### Locating a target value of refractive index among crystals that contain magnesium

The aim of this search is to identify, among 12 crystals that contain magnesium, one whose refractive index equals 1.800 to within 0.040. Each candidate was calculated individually with the unnamed plane-wave code at the PBEsol level.

Earlier calculations provide the minimum direct gap for every candidate. These values are collected in the following table.

| candidate | minimum direct gap (eV) |
|---|---|
| Mg2ZnCdS4 (P3m1) | 1.9 |
| Mg4SiGeO8 (F-43m) | 3.9 |
| MgZnCd2S4 (Pm) | 1.6 |
| CaMg2ZnCd2Se6 (Cm) | 1.5 |
| MgF2 (rutile) | 6.9 |
| MgZn4O5 (C2/m) | 1.7 |
| Mg2SeS (Pmn2_1) | 2.7 |
| Mg2GaAuS4 (I-42m) | 1.5 |
| MgZrTiO5 (Cmc2_1) | 3.4 |
| SrMg2F6 (P-3m1) | 6.4 |
| MgBeC4 (Cmmm) | 2.4 |
| Mg2TaAlO6 (Fm-3m) | 1.7 |

Previous results for crystals that contain magnesium show a general tendency for the refractive index to be lower when the minimum direct gap is larger, and candidates were chosen with this in mind.

1. The calculation for MgZn4O5, the first candidate, gives 2.217.
2. Since the result is too high, a candidate with a larger minimum direct gap was selected, namely Mg4SiGeO8 (3.9 eV), which gives 1.808.

This crystal meets the requirement, and no further candidates were examined.